## A search of crystals of space group R3m that contain iodine for a specified density

From 14 crystals of space group R3m that contain iodine, a crystal is to be identified whose density is 5.041 g/cm³, within 0.100 g/cm³. The density is obtained one candidate at a time from PBE+D3(BJ) calculations in VASP 6.6.1.

For each candidate, the already known mean atomic mass is listed below.

```
candidate  mean atomic mass (u)
LiInPI                       70
LaYGeI2                     111
Hg2PI                       140
NiIBr                        88
Hg2AsI                      151
In2IN                        93
Mg2AsI                       63
MgCuPI                       61
Cd2PI                        96
AgBiSbI                     141
Zn2PI                        72
CdI2                        122
LiYI2F2                      65
Cd2AsI                      107
```

The choice is guided by earlier results for crystals of space group R3m that contain iodine: where the mean atomic mass is higher, the density is mostly higher as well.

1. Starting with MgCuPI, the calculated density is 4.630 g/cm³.
2. To raise the result, the search moves to a higher mean atomic mass: Zn2PI, with 72 u, gives 4.762 g/cm³.
3. A straight line through the last two results puts the target at a mean atomic mass of about 95 u. Of the crystals left, Cd2PI comes nearest, with 96 u. It gives 5.105 g/cm³.

The search is thus complete: this crystal meets the requirement within the tolerance.